The elastic constant C33 of crystals of space group R-3m that contain platinum and a search for a set value

There are 10 crystals of space group R-3m that contain platinum to choose from. We want one with an elastic constant C33 of 269 GPa, give or take 10 GPa. We calculate one candidate at a time with PET-OMAD-S in UPET.

Earlier calculations give the formation energy for each candidate. They are listed in the table below.

```
candidate	formation energy (eV/atom)
Cu2AgPt	-0.018
PtSn3S8	-0.443
Lu4Ag2AuPt	-0.729
AuPt	0.035
Pd5Pt3	-0.041
Al4CuPt	-0.510
NaPt4Sb2	-0.288
Cu5Pt3	-0.135
NaPt2S3	-0.645
Ag5Pt3	0.000
```

The choice was guided by earlier results for crystals of space group R-3m that contain platinum. In that group, those with a higher formation energy mostly have a higher elastic constant C33.

For Cu2AgPt, the first candidate, we get 251 GPa. The value is too low, so the next crystal needs a higher formation energy. We try AuPt (0.035 eV/atom) and get 264 GPa. This is within the tolerance of the target. So this is the crystal we were looking for.